## Finding the biaxial strain in the (001) plane at which SiGe2Pb (P-4m2) reaches a target mean nearest-neighbour distance

The question is which biaxial strain in the (001) plane gives SiGe2Pb (P-4m2) a mean nearest-neighbour distance of 2.5233 Å, with a tolerance of 0.0010 Å. r2SCAN calculations in VASP settle it. The choice is limited to -1, -0.5, 0, +0.5 and +1 %, since calculations are possible at these settings and at no others.

A first run at −1 % yields 2.5026 Å. It is known that stretching a crystal usually moves its atoms apart. Because the current value is too low, the next run used 0 % and obtained 2.5132 Å. A linear estimate puts the target at roughly +0.95 %, so the next run is at +1 %, the closest setting. It gives 2.5239 Å. That result is within the tolerance, and the search stops after three runs.